# Screening of crystals that contain selenium for a target mean nearest-neighbour distance

The aim of this search is to identify, among 12 crystals that contain selenium, one whose mean nearest-neighbour distance equals 2.70 Å to within 0.02 Å. Each candidate was calculated individually with VASP 6.6.1 at the PBE level.

For all candidates, the mean atomic mass is available beforehand, as listed below.

| candidate | mean atomic mass (u) |
|---|---|
| Ge4PbTe3Se2 (I4mm) | 103.85 |
| Co3Se4 (Fd-3m) | 70.38 |
| CdHgSn3Se5 (Cm) | 106.40 |
| Cd5Te2Se2S (R3m) | 100.73 |
| Cs2GaBSe6 (P2_1) | 82.02 |
| GaIn3Se3S3 (P1) | 74.73 |
| ZnCd3TeSe3 (R3m) | 95.89 |
| Fe8Te6SeS (Amm2) | 82.71 |
| Cu2ZnSnSe4 (Pmm2) | 78.38 |
| Sn5Se2S3 (Imm2) | 84.77 |
| RbAgSe (half-Heusler) | 90.77 |
| Li2VSe2 (P-4m2) | 44.55 |

Earlier results for crystals that contain selenium show that those with a higher mean atomic mass mostly have a larger mean nearest-neighbour distance, and this trend was used to guide the choice of candidates.

The first candidate is ZnCd3TeSe3, for which the mean nearest-neighbour distance comes out at 2.60 Å. Being below the target, this result points to a higher mean atomic mass. Ge4PbTe3Se2, with 103.85 u, was therefore calculated next and gives 2.78 Å. A straight line through the last two results puts the target at a mean atomic mass of about 100.31 u. Of the remaining candidates, Cd5Te2Se2S comes closest (100.73 u), and it gives 2.69 Å. This crystal is therefore the one sought, and the search ends here.